This search concerns Ga8GeSnO16 (P-1). We want its minimum direct gap to come to 2.33 eV, within 0.01 eV, by choosing the biaxial strain in the (010) plane. Each setting is calculated with PBEsol in VASP 6.6.1. The runs are limited to -3, -2, -1 and 0 %.

At 0 %, the first run gives 2.17 eV.

The first run used the setting at one end of the range, and its result was too low. Only settings on one side of it are left. The next run uses -2 %. It gives 2.33 eV. The result agrees with 2.33 eV within the tolerance. The search ends after two runs.